Search for a target density among crystals that contain phosphorus

Which of 15 crystals that contain phosphorus has a density of 5.587 g/cm³, within 0.300 g/cm³? To answer this, the density is computed for each candidate in turn, with SevenNet-0 in SevenNet 0.13.0. Known values of the mean atomic mass for all candidates are given in the table.

| candidate | structure | mean atomic mass (u) |
|---|---|---|
| Al3Ga2As2P3 | Cm | 46.3 |
| LiFeP | P4/nmm | 31.3 |
| GaIn3P4 | P3m1 | 67.3 |
| GaAlP2 | P-4m2 | 39.7 |
| Na2PNO6 | Pm | 18.7 |
| Y2PS | P4/mmm | 60.2 |
| YPt2SnP | P4/nmm | 125.8 |
| InP | rock salt | 72.9 |
| Os2P2NCl | Pc | 82.0 |
| TaNb2P3 | P-3m1 | 76.6 |
| Cs2PO3F | Pnma | 52.0 |
| AlGaInP3 | Imm2 | 50.7 |
| In2BAs2P | I-4m2 | 70.2 |
| GaIn3P4 | P-43m | 67.3 |
| Si2P2O | Cmc2_1 | 26.8 |

The choice was guided by a trend found in earlier results for crystals that contain phosphorus: where the mean atomic mass is higher, the density is mostly higher as well.

The search begins with YPt2SnP, which gives 10.387 g/cm³.

To lower the result, a candidate with a lower mean atomic mass is selected: InP (72.9 u), giving 5.721 g/cm³.

As the result lies within the tolerance, the search ended with this crystal.